Calculations with r2SCAN, performed in VASP, are used to determine the share of Si replaced by Sn at which SiO2 (P6_3/mmc) attains a formation energy of −1.5568 eV/atom, within 0.0800 eV/atom. No settings other than 0, 25, 50, 75 and 100 % are accessible to calculation.

The first run, at 50 %, gives −2.1760 eV/atom. Since the value is too low and its dependence on the setting is not yet known, a further run is made at 25 %. It gives −2.5536 eV/atom. Drawing a straight line through the two latest results gives about 91 % for the target. The run is made at 100 %, the nearest available setting, and yields −1.3481 eV/atom. The target lies between the results at 50 % and 100 %, so the next run is made at 75 %, between them. It gives −1.7235 eV/atom. No available setting met the tolerance. The target of −1.5568 eV/atom lies between the results for the neighbouring settings 75 % and 100 %, but neither falls within the tolerance. The closer of the two is 75 %, with −1.7235 eV/atom. Linear interpolation between the two results places the target at about 86 %.

The table below lists each run in the sequence in which it was performed.

\begin{tabular}{lr}
\hline
share replaced (\%) & formation energy (eV/atom) \\
\hline
50 & -2.1760 \\
25 & -2.5536 \\
100 & -1.3481 \\
75 & -1.7235 \\
\hline
\end{tabular}